### Status of the search among crystals with the rock-salt structure for a wanted band gap

The question is which of 8 crystals with the rock-salt structure has a band gap of 1.23 eV, within 0.20 eV. I answer it by calculating the candidates one after another with PBE+SOC in GPAW 26.7.0. For the structures I used geometries previously relaxed with r2SCAN. Here is the mean atomic mass of every candidate, known in advance.

```
candidate  mean atomic mass (u)
BaTe                        132
BaS                          85
KF                           29
LiF                          13
AgF                          63
CsF                          76
NaF                          21
BaSe                        108
```

For crystals with the rock-salt structure, the band gap is mostly smaller where the mean atomic mass is higher, according to earlier results. This guided my choice.

Starting with LiF, I get 9.38 eV for the band gap. The value is above the target. I therefore chose BaTe, with its higher mean atomic mass of 132 u, and got 1.29 eV. This is the crystal I was looking for, so the search ends after two runs.